Problem: which of the 10 films that contain hafnium has an electron affinity of 5.451 eV, to within 0.200 eV? The electron affinity is calculated with PBEsol in SIESTA 5.4.2, one candidate at a time. Before these calculations, the structures were relaxed with PBE. For reference, earlier calculations provide the band gap of every candidate:

```
candidate       crystal structure    film  band gap (eV)
HfSiO4(010)                  Cmmm   6.6 Å          1.950
Y2HfO5(001)                  Cmcm  16.3 Å          3.599
SrHfO3(100)                I4/mcm  11.6 Å          3.893
HfO2(001)                    Pbca  15.3 Å          3.601
ZrHfO4(010)                    Pc   5.1 Å          3.300
HfTiS4(010)                    Pc  11.9 Å          0.417
KLaHf2O6(100)                Imm2   5.9 Å          3.596
HfSnO4(010)                  Cmmm   6.9 Å          2.428
HfGeO4(001)                I4_1/a   8.0 Å          3.391
Sr2HfSnO6(100)               I4/m  11.5 Å          2.572
```

Earlier results suggest that, for films that contain hafnium, a larger band gap usually comes with a smaller electron affinity, so we choose accordingly.

The calculation for Sr2HfSnO6(100), taken first, gives 3.236 eV. Too low. We therefore take HfTiS4(010), whose band gap is smaller (0.417 eV), and obtain 5.363 eV. This crystal therefore meets the requirement, which ends the search.